# Finding the biaxial strain in the (0001) plane that gives YScO3 (P6_3/mmc) a set band gap

VASP 6.6.1 calculations with LAK guide the search. The target is a band gap of 3.670 eV for YScO3 (P6_3/mmc), within 0.005 eV. We vary the biaxial strain in the (0001) plane. We restrict the search to the settings we can compute, which are -1.5, 0, +1.5 and +3 %.

Run one uses 0 % and yields 3.737 eV.

Too high. To find the direction we need a second point. At -1.5 % the result is 3.764 eV.

We draw a straight line through the last two results. It hits the target near +3.7 %. We run at +3 %, the closest setting, and get 3.670 eV.

This is close enough. We end the search here.